Target density: a search through crystals of three elements

Of 16 crystals of three elements, one was sought with a density of 7.636 g/cm³, within 0.300 g/cm³. The density was calculated candidate by candidate, using PBE in Quantum ESPRESSO 7.5. Before the runs, the mean atomic mass of all candidates was available, as follows.

| candidate | structure | mean atomic mass (u) |
|---|---|---|
| AlBN2 | P3m1 | 16 |
| YTiO3 | P6_3/mmc | 37 |
| La2SO2 | P-3m1 | 68 |
| TiNb2N3 | P-6m2 | 46 |
| Cu5Br4Cl | I4/mmm | 67 |
| ScInO3 | R3c | 42 |
| CsNaSe | P4/nmm | 78 |
| Ta6AlSb | Pm-3 | 154 |
| CoP2O6 | C2/c | 24 |
| BaZrO2 | R3m | 65 |
| LaScN2 | P4/mmm | 53 |
| La3ScIn2 | P-3m1 | 115 |
| HfPbO3 | cubic perovskite | 87 |
| YInN2 | P4/nmm | 58 |
| LiFeF4 | Cmmm | 23 |
| La3ReO8 | Cmcm | 61 |

Among crystals of three elements, a higher mean atomic mass had mostly gone with a higher density in earlier results. The search was steered by this.

Run 1 was on CsNaSe. The density came to 3.749 g/cm³. Below target, so the search went to Ta6AlSb, whose mean atomic mass of 154 u is higher. Result: 14.126 g/cm³. A linear estimate gave a mean atomic mass of about 106 u for the target. Among the remaining crystals, La3ScIn2 (115 u) came nearest. It gave 6.188 g/cm³. Stopped the search after three runs. The results and the search rule placed the mean atomic mass of the wanted crystal between 115 u and 154 u. No remaining candidate had a mean atomic mass in that range. The closest was La3ScIn2, with 6.188 g/cm³.